The aim was to find the pressure at which the lattice parameter a of Cu2PbAsP (P4mm) reached 3.6026 Å, within 0.0090 Å. This was determined by calculations with PET-OMat-S in UPET. Runs were possible only at the following settings: 0, 2, 4, 6 and 8 GPa.

The search began at 0 GPa, where the result was 3.7927 Å.

The current value was too high, and because pressure usually shortens the lattice parameters, the search turned to the side this implied. At 2 GPa the result was 3.7334 Å.

A linear estimate from the last two runs placed the target near 6.4 GPa. The run was made at the closest available setting, 6 GPa, and gave 3.6439 Å.

The last two results, joined by a straight line, pointed to roughly 7.8 GPa. Since 8 GPa was the nearest available setting, the run was made there, giving 3.6076 Å.

This met the target of 3.6026 Å within the tolerance, and no further runs were made.